Out of 11 crystals that contain tungsten, we want the one with a density of states near the Fermi level of 0.38 states/eV per atom, give or take 0.01 states/eV per atom. Each candidate gets its own revTPSS run in VASP. The structures weren't relaxed with the same method. That was done beforehand with rev-vdW-DF2.

The table lists the mean atomic mass for each candidate. We have those numbers already.

```
candidate  structure  mean atomic mass (u)
ReWSe2S2       P-6m2                  98.7
VWSe2S2         P3m1                  76.1
ZnWPb2O5        P3m1                  82.6
TaWTe4         P-6m2                 145.9
WSnTe4         P-6m2                 135.5
TaWTe2Se2      P-6m2                 129.7
NbWTe4         P-6m2                 131.2
TaWTe3S         P3m1                 129.9
TiW2Se3S3       P3m1                  83.2
ReWTe4         P-6m2                 146.7
WPbTe2S2        P3m1                 118.4
```

For crystals that contain tungsten, a higher mean atomic mass mostly goes with a higher density of states near the Fermi level. That is what earlier results show. So it guides our choice. We start with TaWTe2Se2. Its density of states near the Fermi level comes out at 0.56 states/eV per atom. The value is too high, so we move to a lower mean atomic mass. We take ReWSe2S2 (98.7 u) and get 0.39 states/eV per atom. That matches 0.38 states/eV per atom. This is the one. It took two runs.